# Screening crystals of space group P3m1 that contain selenium for a chosen density

Of 11 crystals of space group P3m1 that contain selenium, one was sought with a density of 5.190 g/cm³, within 0.100 g/cm³. The density was calculated candidate by candidate, using PBEsol in Quantum ESPRESSO.

Before the runs, the mean atomic mass of all candidates was available, as follows.

| candidate | mean atomic mass (u) |
|---|---|
| Zn3Te2Se | 88.4 |
| MgCdTeSe | 85.8 |
| MnCdSe2 | 81.3 |
| ZnCd2Te2Se | 104.1 |
| Ni3PtTe3Se | 104.1 |
| InAuSe2 | 117.4 |
| CdHgSeS | 106.0 |
| CaZn2SeS2 | 52.3 |
| Mg3HgSeS3 | 56.1 |
| InAgSe2 | 95.2 |
| InCuSe2 | 84.1 |

For crystals of space group P3m1 that contain selenium, earlier results showed mean atomic mass and density rising together: where the mean atomic mass was higher, the density was mostly higher as well. The candidates were chosen accordingly.

Run 1 was on InCuSe2. The density came to 5.827 g/cm³. Result too high. Moved to a lower mean atomic mass with MnCdSe2 (81.3 u): 5.133 g/cm³. That matched the target of 5.190 g/cm³ within the tolerance, and the search among crystals stopped here.